Finding the strain along [001] under uniaxial stress that gives Si3GeSn2N8 (Pm) a target uniaxial stress

Using SevenNet-0 in SevenNet, the strain along [001] under uniaxial stress was adjusted from run to run to bring the uniaxial stress of Si3GeSn2N8 (Pm) to −2.27 GPa, within 0.20 GPa. The available settings are limited to -2.4, -1.2, +1.2 and +2.4 %.

A first calculation at −1.2 % returns −1.54 GPa.

It is known that more stretching needs more tensile stress. As the value at this point was too high, −2.4 % was chosen next and returned −2.74 GPa. No setting meets the target. The results for the neighbouring settings −2.4 % and −1.2 % lie either side of −2.27 GPa, but neither falls within the tolerance. The closer of the two is −2.4 %, at −2.74 GPa, and a straight line between them reaches −2.27 GPa at about −1.9 %.